We searched for the biaxial strain in the (0001) plane that gave ScGe2SbS5 (P3m1) a minimum direct gap of 0.820 eV, within 0.004 eV. The calculations used rev-vdW-DF2 in Quantum ESPRESSO 7.5. We could run the calculations at -2, -1, 0, +1 and +2 % and at no other settings.

The first run was at 0 %. It gave 0.842 eV. The value lay above the target. One run could not tell us which way to move. At +2 %, we got 0.791 eV. From the last two runs, a straight line gave about +0.9 %. We took +1 %, the closest available. It gave 0.820 eV. This lay within the tolerance of the target, so we stopped.

Here is the full record of runs, from first to last.

<table>
<tr><th>strain (%)</th><th>minimum direct gap (eV)</th></tr>
<tr><td>0</td><td>0.842</td></tr>
<tr><td>2</td><td>0.791</td></tr>
<tr><td>1</td><td>0.820</td></tr>
</table>